## Selection from crystals that contain scandium by elastic constant C12

Which of 11 crystals that contain scandium has an elastic constant C12 of 116 GPa, within 3 GPa? Candidates were calculated one at a time with MACE-MPA-0 in MACE.

Values of the formation energy from earlier calculations are given below for all candidates.

| candidate | formation energy (eV/atom) |
|---|---|
| ScAl2GaN4 (P-42m) | -1.195 |
| Sc3BiO6 (R3) | -3.060 |
| Sc2AlGa3P6 (P31m) | -0.586 |
| YSc2GaN4 (R-3m) | -1.362 |
| Mg2ScCuS4 (I-42m) | -1.263 |
| MgScGaO4 (R3m) | -2.832 |
| LaSc3O6 (R3) | -3.635 |
| ScAl2GaS6 (R3) | -1.061 |
| MgSc (CsCl type) | -0.036 |
| Sc2TiBiO6 (R3) | -2.906 |
| ScInO2 (P6_3/mmc) | -2.593 |

Previous results for crystals that contain scandium indicated that the elastic constant C12 mostly fell as the formation energy rose, those with a higher formation energy having a lower elastic constant C12. The search followed this. The first candidate was LaSc3O6, with an elastic constant C12 of 125 GPa. This was too high, so a crystal with a higher formation energy came next: Sc3BiO6, whose formation energy was -3.060 eV/atom. It gave 124 GPa. The value was above the target. A higher formation energy was needed, and MgScGaO4, at -2.832 eV/atom, gave 124 GPa. Since the value exceeded the target, YSc2GaN4, with its higher formation energy of -1.362 eV/atom, was taken next, giving 117 GPa. This crystal met the target within the tolerance, so the search ended here.